Calculations at the HSE06 level in VASP are used here to find, one by one, which of 9 crystals that contain rubidium has a band gap of 5.2 eV, within 0.2 eV. The crystal structures used here had been relaxed beforehand with PBE.

Known values of mean atomic mass for the candidates are collected below.

```
candidate           mean atomic mass (u)
CsRbICl (R3m)                      95.18
Rb2HgPdI6 (I4/mmm)                123.93
RbKAl2Ge2O8 (P3)                   32.27
Rb4PdPtF12 (R-3m)                  48.41
RbTaO3 (R3m)                       62.88
RbTlSn2I6 (P4/mmm)                128.87
CsRbI8 (Pc)                       123.36
Cs5RbBr6 (P2/m)                   102.45
Cs2RbGaF6 (Fm-3m)                  53.50
```

Guiding the choice is a rule from earlier results for crystals that contain rubidium: as mean atomic mass rises, band gap mostly falls.

Starting with Cs2RbGaF6, the calculation gives 8.0 eV. Too high. Next is Cs5RbBr6, whose mean atomic mass of 102.45 u is higher, with a result of 5.3 eV. Here the result is within the tolerance around the target 5.2 eV, so this is the crystal sought.